## A crystal with a prescribed band gap from among crystals of space group P4mm

Among 9 crystals of space group P4mm, I looked for one with a band gap of 2.921 eV within 0.090 eV, calculating the band gap with PBE+D3(BJ) in VASP for one candidate at a time.

Table 1 lists the formation energy of each candidate, taken from earlier calculations.

| candidate | formation energy (eV/atom) |
|---|---|
| MgGeO2 | −1.69 |
| KYTaInO6 | −2.56 |
| Fe4TeS3 | −0.45 |
| Al2BiSb | 0.09 |
| MgCdSnO3 | −1.50 |
| In2SbP | 0.10 |
| Li2Be2CS | −0.51 |
| TiHgBi2O6 | −1.58 |
| MgTiO3 | −2.79 |

Among crystals of space group P4mm, a higher formation energy has in earlier calculations mostly gone together with a smaller band gap, and I relied on this to choose the next candidate.

1. I started the search with KYTaInO6, whose band gap came out as 2.150 eV.
2. With the result too low, I selected MgTiO3, which has a lower formation energy of −2.79 eV/atom. It yielded 2.880 eV.

This crystal is therefore the one I was looking for.